## Selection of crystals that contain zinc with a given bulk modulus

The aim is to find, among 9 crystals that contain zinc, one with a bulk modulus of 48.0 GPa within 4.0 GPa. Candidates are calculated one after the other with PET-OMAD-S in UPET. The volume per atom of each candidate, known from earlier calculations, is listed below.

```
candidate,structure,volume per atom (Å³)
Zn3Cu5Au4,P321,14.003
ZnSnAs2,Amm2,25.057
ZnSnTe2,R-3m,26.389
ZnSiO3,R-3,9.009
Mg2Zn3TeS4,R3m,22.212
LiZnPtSn,F-43m,15.535
YZn,R-3m,24.048
Zn3HgSe2S2,P3m1,22.175
ZnCu2GeTe4,I-42m,26.779
```

Since earlier results for crystals that contain zinc mostly pair a larger volume per atom with a lower bulk modulus, the candidates are chosen accordingly.

1. For the first candidate, Zn3Cu5Au4, the bulk modulus comes out as 150.4 GPa.
2. The value is too high, so we turn to ZnSnTe2, whose volume per atom is larger at 26.389 Å³. Its result is 49.6 GPa.

The crystal matches the target value 48.0 GPa within the tolerance, which ends the search.